Objective: a band gap of 2.09 eV ± 0.08 eV among 9 crystals that contain scandium. Method: PBEsol in Quantum ESPRESSO, one candidate per run.

The mean nearest-neighbour distance of each candidate is known from earlier calculations and is listed below.

| candidate | mean nearest-neighbour distance (Å) |
|---|---|
| LaScTa2O8 (C222) | 2.01 |
| ScInN2 (Pna2_1) | 2.11 |
| ScInO2 (P6_3/mmc) | 2.14 |
| ScAl2Ga3P6 (P3m1) | 2.38 |
| La3Sc (Cu3Au type) | 3.54 |
| Sc3InN (Pm-3m) | 2.39 |
| Sc2BN3 (P3m1) | 1.82 |
| Ba2ScNbO6 (Amm2) | 2.13 |
| MgSc2Se4 (spinel) | 2.59 |

In earlier results for crystals that contain scandium, mean nearest-neighbour distances and band gaps mostly moved in opposite directions: a larger mean nearest-neighbour distance, a smaller band gap. This trend guides the selection here.

ScInO2 is calculated first and gives 0.00 eV. Too low. Moving to a smaller mean nearest-neighbour distance, Sc2BN3 (1.82 Å) is calculated and yields 2.06 eV. This crystal meets the target, and no further candidates need to be checked.